Which of the crystals of space group P2/m that contain tin has the wanted lattice parameter b

Among 12 crystals of space group P2/m that contain tin, I looked for one with a lattice parameter b of 4.080 Å, within 0.050 Å. I calculated the lattice parameter b with SevenNet-0 in SevenNet 0.13.0, one candidate at a time. For all candidates the mean atomic mass was known beforehand, as listed here.

```json
[
  {"candidate": "HfGe2SnO8", "mean atomic mass (u)": 47.5},
  {"candidate": "SiGe2SnO8", "mean atomic mass (u)": 35.0},
  {"candidate": "Sn6SeS5", "mean atomic mass (u)": 79.3},
  {"candidate": "Cd4SiSnO8", "mean atomic mass (u)": 51.7},
  {"candidate": "ZrGe2SnO8", "mean atomic mass (u)": 40.3},
  {"candidate": "Si3SnO8", "mean atomic mass (u)": 27.6},
  {"candidate": "Sn4Pb2Te3Se3", "mean atomic mass (u)": 125.7},
  {"candidate": "BaSrHfSnO6", "mean atomic mass (u)": 61.8},
  {"candidate": "Mg4SiSnO8", "mean atomic mass (u)": 26.6},
  {"candidate": "Cu3Ag3Au2Sn4", "mean atomic mass (u)": 115.3},
  {"candidate": "Cu4SiSnO8", "mean atomic mass (u)": 37.8},
  {"candidate": "Cu3AuSn4", "mean atomic mass (u)": 107.8}
]
```

Among crystals of space group P2/m that contain tin, the earlier calculations mostly pair a higher mean atomic mass with a larger lattice parameter b. I applied this rule only to crystals of space group P2/m that contain tin when choosing the next candidate.

First I calculated Cd4SiSnO8 and got 3.120 Å.

Too low. I picked Cu3Ag3Au2Sn4 next, with a higher mean atomic mass of 115.3 u, and obtained 4.106 Å.

Since this result is within the tolerance, I stopped here. This is the crystal the search was for.